## Tuning of the volume per atom of HfNiSn (half-Heusler) by strain along [111] under uniaxial stress

For HfNiSn (half-Heusler), the strain along [111] under uniaxial stress giving a volume per atom of 19.01 Å³ within 0.02 Å³ is located with optB88-vdW calculations in CP2K. Calculations can be carried out only at -4.5, -3, -1.5 and 0 %.

The calculation at -4.5 % yields 18.88 Å³.

It is known that stretching a crystal usually gives it more volume. With the current value too low, -3 % was therefore chosen next, and 19.01 Å³ was obtained.

This is within the tolerance, and the search ends.